We look for a crystal with a defect formation energy of 8.644 eV, within 0.400 eV, among 10 beryllium vacancies, calculating one candidate after another with r2SCAN in the unnamed plane-wave code. Previous calculations supply the outward shift of the neighbours of all the candidates, gathered in the table below.

\begin{tabular}{lrrr}
\hline
candidate & crystal structure & defect & mean outward shift of neighbours (Å) \\
\hline
ZrHfBe10 & P6/mmm & Be vacancy (site 3 of 3), cell of 35 atoms & 0.014 \\
RbBe2BO3F2 & R32 & Be vacancy, cell of 35 atoms & 0.110 \\
BeCdSn2As4 & I-42m & Be vacancy, cell of 31 atoms & -0.149 \\
ZrBe5 & P6/mmm & Be vacancy (8-fold site), cell of 53 atoms & 0.030 \\
YNbBe2Si2 & P-3m1 & Be vacancy, cell of 23 atoms & -0.124 \\
Be12Pt & I4/mmm & Be vacancy (site 1 of 3), cell of 51 atoms & -0.008 \\
MgBe2As2 & P-3m1 & Be vacancy, cell of 44 atoms & 0.039 \\
Be4Se3S & P-43m & Be vacancy, cell of 63 atoms & 0.041 \\
ZnBe5O6 & Cm & Be vacancy (site 5 of 5), cell of 35 atoms & 0.252 \\
KBe2BO3F2 & R32 & Be vacancy, cell of 35 atoms & 0.095 \\
\hline
\end{tabular}

Looking at earlier results for beryllium vacancies, a larger outward shift of the neighbours generally comes with a higher defect formation energy. This trend, limited to beryllium vacancies, shapes the search. We start with the Be vacancy in BeCdSn2As4, which gives 2.249 eV. That is too low, so the next candidate should have a larger outward shift of the neighbours: the Be vacancy in ZrBe5, with 0.030 Å. It gives 2.391 eV. Too low, so we turn to a larger outward shift of the neighbours, choosing the Be vacancy in ZnBe5O6 (0.252 Å), which gives 8.755 eV. This crystal is the one the search set out to find.